Question: what biaxial strain in its plane gives InSe (single layer) a minimum direct gap of 1.15 eV, within 0.03 eV? Runs at several settings with LDA in PySCF 2.15.1 answer it. Structural relaxation was done first, with PBE, and the calculations here were run on the resulting structures. The available settings are -1.5, -0.75, 0, +0.75 and +1.5 %. Runs at other values are not possible.

A first calculation at 0 % gives 1.28 eV.

The value is above the target. With a single point the direction is not yet known, so we try -0.75 % next and get 1.41 eV.

From the last two results, a straight line meets the target at roughly +0.75 %. The run at +0.75 %, the closest available, gives 1.16 eV.

This is within the tolerance, so the search stops here.